To find which of 10 crystals that contain magnesium has an effective hole mass of 1.04 mₑ within 0.07 mₑ, candidates are calculated singly with PBE in VASP. Earlier calculations give the band gap for every candidate, as listed below.

| candidate | structure | band gap (eV) |
|---|---|---|
| MgPb4Te2Se3 | R3m | 0.47 |
| MgZn5O6 | P-3m1 | 1.09 |
| MgF2 | fluorite | 6.20 |
| Mg5Te3Se2 | Cm | 1.98 |
| RbMg2BO3F2 | R32 | 4.40 |
| MgZnCd2Se4 | Pm | 1.00 |
| Mg4CdS5 | R3m | 2.25 |
| CaMgTeSe | R3m | 1.85 |
| Mg3Al2S6 | Pnnm | 3.43 |
| MgO | wurtzite | 3.41 |

Earlier data on crystals that contain magnesium show that the effective hole mass is mostly larger where the band gap is larger. This holds for crystals that contain magnesium and directs the search.

1. Mg4CdS5 comes first and gives an effective hole mass of 0.64 mₑ.
2. With the value too low, the next candidate is MgO, with a larger band gap (3.41 eV). It yields 1.01 mₑ.

This is the crystal sought. The search took two runs.